MoPBr (single layer): finding the share of Mo replaced by W that gives the wanted band gap

Our target is a band gap of 0.290 eV for MoPBr (single layer), within 0.006 eV. We vary the share of Mo replaced by W and calculate each setting with PBEsol in PySCF 2.15.1. Before these calculations, PBE relaxes all crystal structures. At present the workflow accepts just the settings 0, 25, 50, 75 and 100 %.

The first run, at 75 %, gives 0.322 eV.
Too high so far. To learn which way to go, we add a run at 25 %, which gives 0.264 eV.
A straight line through the last two runs reaches the target at about 47 %. The nearest available setting is 50 %, and it gives 0.287 eV.
This falls within the tolerance, which completes the search in three runs.

The following table collects every run from the steps above in the order we carried them out.

| share replaced (%) | band gap (eV) |
|---|---|
| 75 | 0.322 |
| 25 | 0.264 |
| 50 | 0.287 |